Among 12 crystals of space group I4_1/amd, we seek one with a minimum direct gap of 3.460 eV to within 0.100 eV, calculating the minimum direct gap with PBE in Quantum ESPRESSO for one candidate at a time.

The table below gives the volume per atom of each candidate, taken from previous calculations.

| candidate | volume per atom (Å³) |
|---|---|
| CaMoO4 | 15.4 |
| TaBiO4 | 16.2 |
| MgZnF4 | 10.7 |
| HfSe2 | 27.2 |
| YTaO4 | 15.0 |
| HfS2 | 24.0 |
| LaVO4 | 15.5 |
| YPO4 | 12.3 |
| CaWO4 | 15.6 |
| CaCrO4 | 14.1 |
| HfO2 | 14.2 |
| LiGaO2 | 9.0 |

Among crystals of space group I4_1/amd, previous calculations show that a larger volume per atom generally accompanies a smaller minimum direct gap. The selection is informed by this correlation. For the first candidate, HfO2, the calculated minimum direct gap is 4.739 eV. The result is above the target, so TaBiO4, with a larger volume per atom of 16.2 Å³, is calculated next and gives 3.441 eV. This crystal thus satisfies the target, and the search ends after two runs in total.